## Search over pressure for the density of GaCo4AuS8 (F-43m)

Task: find the pressure at which the density of GaCo4AuS8 (F-43m) reaches 5.89 g/cm³, within 0.02 g/cm³. Calculations with PET-OMat-S in UPET. Runs are available only at 0, 2, 4 and 8 GPa.

The first calculation, at 0 GPa, gives 5.52 g/cm³. 2 GPa was chosen next because pressure raises the density and the value so far is too low. It gives 5.62 g/cm³. A line through the last two results gives about 7.4 GPa. Nearest setting is 8 GPa, result 5.88 g/cm³. The result is close enough to 5.89 g/cm³. Search ends.